### Search for a target effective electron mass among crystals of space group R3m

The question is which of 12 crystals of space group R3m has an effective electron mass of 0.341 mₑ, within 0.020 mₑ. The effective electron mass is calculated with rev-vdW-DF2 in Quantum ESPRESSO, one candidate at a time. For each candidate, the band gap had already been calculated. These values are as follows.

```
candidate   band gap (eV)
Ga2PI                0.51
Ge4SnTe4S            0.58
SiSnP2               0.49
SnPbI2Br2            2.06
Ge2Bi2Te4S           0.45
ScInAsCl             1.32
Zn3PbO4              0.91
LiPO3                3.07
SrPbSbI              1.25
Ga2PF                0.82
BN                   4.09
Al2SeS               1.30
```

The choice was guided by earlier results for crystals of space group R3m, in which a larger band gap usually accompanied a larger effective electron mass. The search begins with Al2SeS, which gives 0.472 mₑ. Since the value exceeds the target, the next candidate is Ga2PF, whose band gap is smaller at 0.82 eV. Its result is 0.085 mₑ. The straight line connecting the two most recent results reaches the target at a band gap of about 1.14 eV, so SrPbSbI, with 1.25 eV, is calculated next. It gives 0.335 mₑ. Its result meets the target of 0.341 mₑ within the tolerance, which identifies it as the crystal sought.